For Ba2ZrTiO6 (Fm-3m), I look for the biaxial strain in the (001) plane at which the volume per atom comes to 13.90 Å³, within 0.01 Å³, using SCAN in VASP. The available runs cover 0, +0.5, +1 and +1.5 %, with nothing in between.

My first run is at 0 %. It gives 13.71 Å³.

So far the value comes out too low. I choose +0.5 % next because stretching a crystal usually gives it more volume, and it gives 13.81 Å³.

Going by a straight line through the last two points, the target lies at about +0.95 %. So I take +1 %, the nearest setting, which gives 13.90 Å³.

That result is close enough to 13.90 Å³, and the search ends after three runs.